### Screening of films with (11-20) faces that contain tellurium for a given electron affinity

We looked for an electron affinity of 3.3 eV, within 0.1 eV, among 11 films with (11-20) faces that contain tellurium. One candidate at a time was calculated with PBE in GPAW 26.7.0.

The band gap of each candidate is known from earlier calculations and is listed below.

```
candidate          crystal structure   film  band gap (eV)
InCuTe2(11-20)                  P3m1  8.8 Å          0.170
GaAuTeS(11-20)                   R3m  4.3 Å          1.841
SrMgTeSe(11-20)                  R3m  4.3 Å          2.108
AuGe2SbTe5(11-20)               P3m1  4.2 Å          0.296
Sn2TeSe(11-20)                  R-3m  8.8 Å          0.685
MnCdTe2(11-20)                   R3m  9.2 Å          0.469
CdSnTe2(11-20)                  R-3m  8.9 Å          0.364
CdSnTe3(11-20)                   R3m  6.5 Å          0.266
ZnCdTeSe(11-20)                  R3m  8.8 Å          1.443
InAuTe2(11-20)                  P3m1  6.9 Å          0.836
ZnTe(11-20)                 wurtzite  8.7 Å          2.018
```

For films with (11-20) faces that contain tellurium, earlier results indicate that the electron affinity is mostly smaller where the band gap is larger. The choice of candidates follows this trend. The first calculation, for CdSnTe3(11-20), gave 4.8 eV. The value was too high. The next candidate, SrMgTeSe(11-20), has a larger band gap of 2.108 eV, and it gave 2.6 eV. From the last two results, a linear estimate puts the target at a band gap of roughly 1.522 eV. Among those left, ZnCdTeSe(11-20) is nearest with 1.443 eV. It yielded 4.1 eV. A linear estimate based on the last two results points to a band gap of about 1.798 eV. The next candidate was therefore GaAuTeS(11-20), at 1.841 eV, which gave 3.7 eV. The last result exceeded the target. We therefore moved to a larger band gap and calculated ZnTe(11-20) (2.018 eV), obtaining 3.4 eV. It is therefore the crystal that was looked for. The search required five runs.